Biaxial strain in the (001) plane needed for a given mean nearest-neighbour distance in Fe4Ni3Pt (C2/m)

We look for the biaxial strain in the (001) plane that brings the mean nearest-neighbour distance of Fe4Ni3Pt (C2/m) to 2.4901 Å, within 0.0010 Å, using PBEsol calculations in VASP. Only the settings -1, 0, +1 and +2 % are available for runs.

At 0 % the first run gives 2.4873 Å. So far the value is too low, and stretching a crystal usually moves its atoms apart. Hence the next run uses +1 %. Result: 2.4943 Å. Result: no setting qualifies. The neighbours 0 % and +1 % bracket 2.4901 Å without reaching the tolerance. 0 % is nearer, with 2.4873 Å. On a straight line between them, 2.4901 Å is reached at about +0.4 %.